For Ge (diamond), the share of Ge replaced by Si giving a bulk modulus of 96.72 GPa (within 0.60 GPa) is determined by a series of Tersoff runs in LAMMPS. No settings other than 0, 37.5, 50, 87.5 and 100 % were considered in the runs.

At 50 %, the first run yields 86.29 GPa. Too low a value is obtained, so a second run is made at 100 % to establish the direction. The result is 97.78 GPa. The target is enclosed by the runs at 50 % and 100 %. The setting 87.5 %, between them, is therefore tried, giving 94.80 GPa. The results for the neighbouring settings 87.5 % and 100 % bracket the target of 96.72 GPa, and no setting in between is available. Neither is within the tolerance. 100 % is closest, with 97.78 GPa. By linear interpolation the target corresponds to about 96 %.